This memo records a search for the share of Ga replaced by Al at which Ga2O3 (R-3c) has a lattice parameter a of 4.970 Å, within 0.010 Å, using PBEsol in VASP 6.6.1. Runs are available only at the following settings: 0, 25, 50, 75 and 100 %.

The search starts at 25 %, which gives 4.948 Å.

Since the result falls short of the target and a single point gives no direction, a probe at 0 % follows. It returns 5.006 Å. The results for the adjacent settings 0 % and 25 % enclose 4.970 Å, yet each lies outside the tolerance. The closest result belongs to 25 % and amounts to 4.948 Å. Joining the two results by a straight line gives an estimate of about 16 % for the target.